Search for the strain along [001] under uniaxial stress that gives GaNi2Bi (Pmc2_1) the wanted volume per atom

At which strain along [001] under uniaxial stress does the volume per atom of GaNi2Bi (Pmc2_1) reach 15.560 Å³, within 0.006 Å³? This was determined with LDA calculations in SIESTA. Only the settings -2.4, -1.2, 0, +1.2 and +2.4 % were accessible in the calculations.

The first run, at 0 %, gives 15.534 Å³.

The value obtained so far is too low. Since stretching a crystal usually gives it more volume, the next run uses +1.2 %, which gives 15.556 Å³. The result meets the target of 15.560 Å³ within the tolerance, which ends the search.